Which pressure gives ZrHf2O6 (P-3m1) a band gap of 4.187 eV? We accept any result within 0.009 eV. To find out, we run r2SCAN calculations in GPAW 26.7.0. Only the following settings can be chosen for a run: 0, 5, 10 and 15 GPa.

Let us start with 10 GPa. The result is 4.160 eV. The value falls short of the target. To learn which way to go, we need another point. At 5 GPa we obtain 4.109 eV. The direction was wrong. We switch to 15 GPa, on the other side. This yields 4.207 eV. We are left with two neighbouring settings, 10 GPa and 15 GPa. Their results enclose the target, 4.187 eV. Still, neither is close enough. The best we have is 15 GPa, which gives 4.207 eV. A linear estimate puts the target at about 12.9 GPa.